### Which pressure gives PbSe (CsCl type) the Fermi velocity we want?

I want the Fermi velocity of PbSe (CsCl type) to come to 4.915 ×10⁵ m/s, within 0.050 ×10⁵ m/s, and I search for the pressure that achieves this with PBEsol calculations in FLEUR. Before these calculations, I relaxed the crystal structures with a different method, r2SCAN. Runs are available at 0, 2, 4 and 6 GPa and at no other setting.

I start at 0 GPa and get 4.590 ×10⁵ m/s. Because the first setting was already the last one available in its direction, a value that is too low leaves me with one side to search. I pick 4 GPa and obtain 5.262 ×10⁵ m/s. Drawing a straight line through the last two results, I expect the target near 1.9 GPa. I run the closest available setting, 2 GPa, and get 4.920 ×10⁵ m/s. That is within the tolerance, which ends the search.